The goal is a mean nearest-neighbour distance of 3.06 Å, within 0.03 Å, among 10 crystals that contain lead. We calculate candidates one by one with revPBE in GPAW 26.7.0. For each candidate we already know the mean atomic mass, as listed below.

| candidate | mean atomic mass (u) |
|---|---|
| Si2Ge2PbC (P3m1) | 70.11 |
| Si6SnPb (R3m) | 61.80 |
| MgPbTeSe (R3m) | 109.52 |
| TlPbI3 (cubic perovskite) | 158.46 |
| MgPb2SeS2 (Immm) | 96.97 |
| PbZrO3 (cubic perovskite) | 69.28 |
| Pb4TeSe2S (I4/mmm) | 143.30 |
| Pb2SeS (P4/mmm) | 131.36 |
| BaLaPbPO6 (F-43m) | 61.04 |
| GePb3C2 (I-4m2) | 119.71 |

Earlier results for crystals that contain lead show that those with a higher mean atomic mass mostly have a larger mean nearest-neighbour distance. We use this to guide the choice.

For PbZrO3, the first candidate, we get 2.27 Å.

Since the value is too low, we try Pb2SeS, which has a higher mean atomic mass (131.36 u). It gives 3.08 Å.

That makes this crystal the one we want, and we stop here.